## Tuning the band gap of ZnSnP2 (I-42d) by biaxial strain in the (110) plane

The band gap of ZnSnP2 (I-42d) is to reach 2.010 eV, within 0.030 eV, by a suitable choice of biaxial strain in the (110) plane. Calculations with PBE0 in VASP 6.6.1 find it. Structures: relaxed with HSE06 before the calculations reported here. Runs are possible only at 0, +1, +2 and +3 %.

Start at 0 %: the result is 2.324 eV. Too high already at the end setting: this leaves only the settings on one side. Trying +2 % next gives 1.991 eV. Close enough to 2.010 eV, within the tolerance. Done.